Question: which of these 13 crystals of space group R3 reaches a band gap of 1.20 eV, within 0.10 eV? We answer it with LDA in FLEUR MaX-R8.1, one candidate per run. Before these calculations, the structures were relaxed with a different method, r2SCAN.

The table below lists the known mean atomic mass of each candidate.

```
candidate   mean atomic mass (u)
ScGa3O6                    35.01
ZnCdGe2O6                  41.90
Ni4Si3Ge                   48.96
ScGaIn2O6                  44.03
ScGa2InO6                  39.52
Ru4Si3Ge                   70.15
Nb2V3WC3                   62.06
TaWMoP3                    92.28
Sc3GaO6                    30.06
GaCuSiSnO6                 37.61
AlGa5N6                    38.30
MgCdSiGeO6                 33.34
ZnCdSn2O6                  51.12
```

Earlier results for crystals of space group R3 show a pattern. Those with a higher mean atomic mass mostly have a smaller band gap. This guides our choice.

Candidate 1 is Sc3GaO6. We get a band gap of 4.17 eV. This is too high. So we pick a crystal with a higher mean atomic mass: Nb2V3WC3, with 62.06 u. It gives 0.00 eV. A straight line through the last two results puts the target at a mean atomic mass of about 52.85 u. Of the crystals left, ZnCdSn2O6 comes nearest, with 51.12 u. It gives 1.21 eV. So this crystal is the one we wanted. We stop.